This search asks which of 10 crystals of space group C2/c reaches a band gap of 4.551 eV, within 0.200 eV. We use PBEsol in GPAW and calculate one candidate at a time. The structures themselves come from an earlier relaxation with r2SCAN, not from the method used for the properties. We do not need to calculate the mean atomic mass, because it is already known for all candidates, and the table lists it.

| candidate | mean atomic mass (u) |
|---|---|
| Al2SiO5 | 20.3 |
| Sc2GeO5 | 30.3 |
| K2Sn2Se5 | 78.9 |
| Ga2GeO5 | 36.5 |
| HfPt2SnS8 | 78.7 |
| HfNb3N4 | 64.2 |
| PdP2 | 56.1 |
| Ag2PbO2 | 91.0 |
| Hf2N2O | 80.2 |
| Cu2PbO2 | 73.3 |

For crystals of space group C2/c, earlier results show that the mean atomic mass and the band gap mostly move in opposite directions, so that a higher mean atomic mass goes with a smaller band gap. We used this trend to pick the next candidate. The calculation for Cu2PbO2, the first candidate, gives 0.568 eV. That is too low. The next candidate should have a lower mean atomic mass, so we choose Al2SiO5, with 20.3 u, and obtain 5.759 eV. Drawing a straight line through the last two results, we expect the target near a mean atomic mass of 32.6 u. The closest remaining candidate is Sc2GeO5 (30.3 u), which yields 4.178 eV. After three runs, the search ends without a match. The results so far and the rule that guided the search indicate that the crystal we want should have a mean atomic mass between 20.3 u and 30.3 u. None of the candidates left untried falls in that range, however. The closest result came from Sc2GeO5, at 4.178 eV.